## Search among crystals of four elements for a crystal with a specified longitudinal speed of sound

We searched 10 crystals of four elements for a crystal whose longitudinal speed of sound equals 4.4 km/s to within 0.2 km/s, calculating one candidate at a time with SevenNet-0 in SevenNet 0.13.0. The table below lists the mean atomic mass, known in advance for each candidate.

| candidate | structure | mean atomic mass (u) |
|---|---|---|
| Hg3TeSeS | P3m1 | 140 |
| CuSi2SnO6 | C2/c | 33 |
| CoPdPt2Si4 | Pm | 83 |
| Ba2NbInO6 | P4/mmm | 58 |
| ZrHfTi2N4 | P4mm | 53 |
| YTaGe2O8 | I-4 | 45 |
| Cd4TeSeS2 | Amm2 | 90 |
| NiCu3PtIr | P3m1 | 106 |
| Al3Ga4InN8 | Cm | 37 |
| Ba2Hf3PbO9 | P4/mmm | 77 |

For crystals of four elements, previous results indicated that a higher mean atomic mass was mostly accompanied by a lower longitudinal speed of sound. This trend was used to choose the next candidate.

The initial candidate, YTaGe2O8, gave a longitudinal speed of sound of 6.5 km/s. As the last result was too high, the search moved to a higher mean atomic mass and took Cd4TeSeS2 (90 u), giving 3.4 km/s. Fitting a straight line to the last two points gave a mean atomic mass of roughly 75 u for the target. The candidate nearest to this, Ba2Hf3PbO9 (77 u), gave 5.7 km/s. From the last two results, a straight line indicated a mean atomic mass of about 84 u. Of the crystals not yet calculated, CoPdPt2Si4 (83 u) was closest and gave 4.6 km/s. With this result, the crystal that was looked for had been found.